Using SevenNet 0.13.0 with SevenNet-l3i5, we search for the strain along [001] under uniaxial stress at which the transverse strain of Mn3Fe9Co4 (Pmmm) equals 0.456 %, allowing 0.060 %. Runs can be performed at -1.5, -0.75, +0.75 and +1.5 %, but not at any intermediate setting.

A first run at -1.5 % gives 0.625 %.

Given that a crystal that is stretched in one direction usually shrinks across it, we step from a result that is too high to -0.75 %. There we find 0.319 %. The search ends without a match. Results for -1.5 % and -0.75 %, two adjacent settings, enclose 0.456 % but both miss the tolerance. We report -0.75 %, at 0.319 %, as the closest, and estimate from a straight line that the target would be reached at about -1.09 %.